Among 13 crystals of two elements, we look for a minimum direct gap of 4.41 eV, within 0.10 eV. Calculations with rMS-RPBEl in VASP 6.6.1 handle one candidate at a time. For each candidate, the volume per atom comes from earlier calculations. They are listed below.

```
candidate,structure,volume per atom (Å³)
ZrO2,P2_1/c,12.1
CdTe,zinc blende,35.8
GaN,zinc blende,11.5
ZrS2,Pca2_1,20.5
Mg2Ge,antifluorite,22.2
ZnTe,zinc blende,29.2
SiO2,P4_12_12,15.8
HfS2,Pca2_1,19.9
Au2S,Pn-3m,24.7
AlN,wurtzite,10.6
TeO3,R-3c,12.2
ZrO2,P4_2/nmc,11.6
TiS2,Pca2_1,17.7
```

For crystals of two elements, the volume per atom and the minimum direct gap tend to move in opposite directions. Earlier results show that a larger volume per atom mostly means a smaller minimum direct gap. The search follows that hint. The search opens with ZrS2. Its minimum direct gap is 1.46 eV. That is too low, so the next candidate should have a smaller volume per atom. The choice is AlN, whose volume per atom is 10.6 Å³. It gives 4.38 eV. That makes this crystal the answer. It took two runs to find it.